Among 10 crystals that contain lithium, we look for one whose minimum direct gap is 1.795 eV, give or take 0.200 eV, using PBE0@PBE in GPAW to calculate one candidate after another. All geometries had first been relaxed with LDA, a different method from the one used here. What is known in advance is the mean atomic mass of each candidate, given in the following table.

```
candidate          mean atomic mass (u)
LiBS2 (P3m1)                         20
SrLiSb (Pnma)                        72
LiNbO3 (R-3c)                        30
Cs2LiYF6 (Fm-3m)                     48
Li2SnBiAsS6 (P3)                     55
LiBeAs (P4/nmm)                      30
LiNbO3 (R3c)                         30
Li2TaNbN4 (C2/m)                     43
LiAgS (Cmcm)                         49
Li2Bi2Se3S (Imm2)                    88
```

The search is guided by earlier results for crystals that contain lithium, in which a higher mean atomic mass usually came with a smaller minimum direct gap.

The search starts with Li2TaNbN4, whose minimum direct gap turns out to be 2.779 eV. The value is above the target, so the next choice is LiAgS, with a higher mean atomic mass of 49 u, and it gives 3.536 eV. Here the rule of thumb fails: LiAgS takes the result away from the target. Clearly the mean atomic mass is not the whole story, and the search goes on. Since the result is too high, the search turns to Li2SnBiAsS6, whose mean atomic mass is higher at 55 u. Its result is 2.659 eV. The result is too high. Aiming lower, we pick a candidate with a higher mean atomic mass, namely SrLiSb with 72 u, and obtain 1.740 eV. This crystal meets the target, and the search stops here.